### Selecting one of the crystals that contain cadmium by its mean nearest-neighbour distance

Among 12 crystals that contain cadmium, the aim is to find one whose mean nearest-neighbour distance is 2.43 Å, within 0.01 Å. Each candidate is calculated in turn with PET-OMAD-S using UPET 0.3.1. The candidates and their known mean atomic mass are as follows:

| candidate | mean atomic mass (u) |
|---|---|
| Mg2CdAsP (Pmm2) | 53.38 |
| CdCu5 (P6/mmm) | 71.69 |
| Li4CdPdPb2 (R3m) | 82.62 |
| MgCd5Te3Se3 (P3m1) | 100.51 |
| BeCd5Se6 (P-3m1) | 87.07 |
| BaCd (CsCl type) | 124.87 |
| MgZn3Cd2Se3S3 (P31m) | 64.86 |
| Zn2Cd6Se5S3 (R3m) | 81.02 |
| Cd3SnS4 (P4/mmm) | 73.02 |
| Zn2Cd2TeSeS2 (Fmm2) | 78.28 |
| Mg3Cd2O5 (I4/mmm) | 37.77 |
| Li2ZnCdP2 (R3m) | 42.27 |

The choice is guided by a trend seen in earlier results for crystals that contain cadmium: those with a higher mean atomic mass mostly show a larger mean nearest-neighbour distance. The calculation for Zn2Cd2TeSeS2, the first candidate, gives 2.45 Å. Too high, so Cd3SnS4 is tried next, with a lower mean atomic mass of 73.02 u. Its result is 2.69 Å. This step, to Cd3SnS4, went against the rule of thumb and away from the target. The mean atomic mass is therefore not everything, and the search continues. To bring the value down, a crystal with a lower mean atomic mass is chosen: MgZn3Cd2Se3S3, at 64.86 u. It gives 2.43 Å. That matches the target of 2.43 Å, and the search stops with this crystal.